### Searching among films that contain antimony for a crystal with a chosen ionisation energy

This search looks among 15 films that contain antimony for an ionisation energy of 5.404 eV within 0.100 eV. Each candidate is calculated in turn with HSE06@PBE in GPAW 26.7.0. All structures come from an earlier relaxation with PBEsol.

Each candidate's band gap, taken from earlier calculations, appears in the following table.

```
candidate	crystal structure	film	band gap (eV)
Al2In3SbP4(010)	Cm	4.1 Å	2.29
Ca2SbBr(11-20)	P-6m2	5.3 Å	2.12
CaCd2Sb2(0001)	–	8 Å, Cd at the surface	1.44
Al3SbAs2(11-20)	P3m1	4.1 Å	2.40
CaSb2O6(11-20)	P-31m	7.9 Å	3.43
K3Sb(0001)	P6_3/mmc	16.0 Å	1.00
Ga2In2SbAsP2(11-20)	–	8 Å, Sb at the surface	1.86
Rb3Sb(0001)	P6_3/mmc	22.3 Å	0.71
Al2SbP(11-20)	R3m	8.2 Å	1.46
InSb(110)	–	9 Å, Sb at the surface	1.22
In2SbP(110)	–	8 Å, Sb at the surface	0.98
Al6SbAs5(10-10)	P31m	12.2 Å	1.98
CaMg2Sb2(0001)	–	8 Å, Mg at the surface	2.26
Al3Ga2Sb5(100)	C2	19.4 Å	0.92
LiSbTe2(11-20)	P-3m1	8.5 Å	0.98
```

Earlier results for films that contain antimony show that those with a larger band gap mostly have a higher ionisation energy. This guides the choice among the candidates. For the first candidate, InSb(110), the ionisation energy comes out at 4.774 eV. Since the result is too low, Al2SbP(11-20) is chosen next for its larger band gap of 1.46 eV, and it gives 5.440 eV. Being within the tolerance, this crystal concludes the search.